Using rev-vdW-DF2 in Quantum ESPRESSO, we calculate the mean nearest-neighbour distance of 8 crystals of three elements one by one until a value of 2.8264 Å, within 0.0300 Å, turns up. The mean atomic mass of each candidate is already known and listed below:

| candidate | mean atomic mass (u) |
|---|---|
| MgSn3O4 (Cm) | 55.55 |
| Ge2Sb2Te5 (P-3m1) | 114.09 |
| CdPbCl4 (P2/m) | 76.90 |
| ZnGeCl6 (C2) | 43.84 |
| Sc2GeTe4 (R-3m) | 96.13 |
| ScB7N8 (Amm2) | 14.54 |
| CdPbO2 (P4/nmm) | 87.90 |
| Mg3GeO4 (Cm) | 26.19 |

Among crystals of three elements, a higher mean atomic mass has mostly gone with a larger mean nearest-neighbour distance in earlier results, and this guides which candidate we try.

We start with MgSn3O4. Its mean nearest-neighbour distance comes out as 2.0966 Å. Because the result is too low, Ge2Sb2Te5 is calculated next. Its mean atomic mass of 114.09 u is higher, and it yields 3.0004 Å. From the last two results, a linear estimate places the target at a mean atomic mass of about 102.82 u. Among the candidates left, Sc2GeTe4 with 96.13 u is nearest. It gives 2.8199 Å. This is the crystal we were looking for, so the search ends here.